Finding the biaxial strain in the (010) plane at which WSnO4 (Pnna) reaches a target minimum direct gap

At which biaxial strain in the (010) plane does the minimum direct gap of WSnO4 (Pnna) reach 1.08 eV, within 0.04 eV? Calculations with PBEsol in VASP should answer this. The choice is limited to -2.4, -1.2, 0, +1.2 and +2.4 %. Settings in between can't be run.

The search begins at 0 %, with a result of 1.00 eV. That falls short of the target. A second run at +2.4 % should show the direction, and it gives 1.36 eV.

With 0 % and +2.4 % on opposite sides of the target, the next run is at +1.2 %, which gives 1.18 eV. No available setting hits 1.08 eV. It lies between the results of the neighbouring settings 0 % and +1.2 %, and both miss the tolerance. Closest is 0 % at 1.00 eV. By linear interpolation, the target would be reached at about +0.5 %.